### Matching a wanted bulk modulus among crystals that contain aluminium

Which of 15 crystals that contain aluminium has a bulk modulus of 43.95 GPa, within 6.00 GPa? To find out, the bulk modulus is calculated with r2SCAN in the unnamed plane-wave code, one candidate at a time. Earlier calculations supply one number per candidate, the mean nearest-neighbour distance:

```
candidate       structure  mean nearest-neighbour distance (Å)
TiAlCuW             F-43m                               2.6695
Al5Ag                P2/m                               2.8109
Al2NiCu            P4/mmm                               2.4980
Al2GaInSb4          P-4m2                               2.6935
Y2Sc5AlN8          P4/mmm                               2.1985
Al2PN                P3m1                               2.0235
AlIn2Sb3             Imm2                               2.7278
TiAlCu               P3m1                               2.6657
AlIn               P4/mmm                               3.0716
AlRh                 R-3m                               2.5713
Ta6AlNi              Pm-3                               2.6171
Al5Co4Pt           P4/mmm                               2.4720
Al3GaIn2As6          P3m1                               2.4871
Al2GaCd3Bi3Te3         Cm                               2.7341
AlGa2In3As6          P3m1                               2.5235
```

The search is guided by earlier results for crystals that contain aluminium, in which a larger mean nearest-neighbour distance usually came with a lower bulk modulus.

1. The first candidate is Al2PN, with a bulk modulus of 122.11 GPa.
2. Since the result is too high, the search turns to Y2Sc5AlN8, whose mean nearest-neighbour distance is larger at 2.1985 Å. Its result is 199.72 GPa.
3. The value for Y2Sc5AlN8 moves the wrong way, showing that more than mean nearest-neighbour distance matters. The search carries on. Since the result is too high, the search turns to Al2GaCd3Bi3Te3, whose mean nearest-neighbour distance is larger at 2.7341 Å. Its result is 41.45 GPa.

That is close enough to the target to end the search, after three runs, with this crystal.